The aim is to identify the biaxial strain in the (111) plane for which Cs2NaBiI6 (Fm-3m) exhibits an in-plane stress of −0.349 GPa within 0.030 GPa. The calculations employ PET-MAD-S 1.6 as implemented in UPET 0.3.1. Runs could be performed exclusively at -1.5, -0.75, +0.75 and +1.5 %, and no intermediate settings were considered.

We begin at +0.75 %, which gives 0.171 GPa. The value obtained so far is too high. Since more stretching needs more tensile stress, the next run used −0.75 %, which gave −0.160 GPa. A linear estimate from the last two runs gives about −1.61 %. The nearest setting that can be used is −1.5 %, yielding −0.343 GPa. This value lies within the tolerance, and the search therefore ends after three runs.